**Matching a desired defect formation energy within copper vacancies**

A defect formation energy of 1.59 eV, within 0.06 eV, was sought among 10 copper vacancies by calculating one candidate at a time with PET-OMAD-S in UPET 0.3.1. Earlier calculations have provided the maximum shift of a host atom for each candidate. These values are given below.

\begin{tabular}{lrrr}
\hline
candidate & crystal structure & defect & max. shift of a host atom (Å) \\
\hline
Cu4IBr3 & P-43m & Cu vacancy, cell of 31 atoms & 0.18 \\
KCu4Se3 & P4/mmm & Cu vacancy, cell of 31 atoms & 0.24 \\
CaCu5 & P6/mmm & Cu vacancy (8-fold site), cell of 35 atoms & 0.05 \\
ZnCu3 & P-6m2 & Cu vacancy (next to 9 Cu and 3 Zn), cell of 35 atoms & 0.04 \\
Ga4InCu3O8 & Pmm2 & Cu vacancy (site 1 of 3), cell of 31 atoms & 0.07 \\
TiAl2Cu & P4/mmm & Cu vacancy, cell of 31 atoms & 0.06 \\
Al5CuWMo & P4/mmm & Cu vacancy, cell of 31 atoms & 0.03 \\
Al5Cu2AgIr2 & Cm & Cu vacancy (10-fold site), cell of 29 atoms & 0.18 \\
SrCu2Ge2 & I4/mmm & Cu vacancy, cell of 24 atoms & 0.09 \\
CuRh2S4 & spinel & Cu vacancy, cell of 27 atoms & 0.02 \\
\hline
\end{tabular}

Earlier results for copper vacancies show that those with a larger maximum shift of a host atom mostly have a lower defect formation energy. This relation was used to guide the choice of candidates.

First, the Cu vacancy in SrCu2Ge2 was calculated, yielding a defect formation energy of 0.85 eV.

Too low a result led to the choice of a crystal with a smaller maximum shift of a host atom, namely the Cu vacancy in CuRh2S4 (0.02 Å), which yielded 1.60 eV.

This crystal is thus the one that was looked for, and no further candidates were calculated.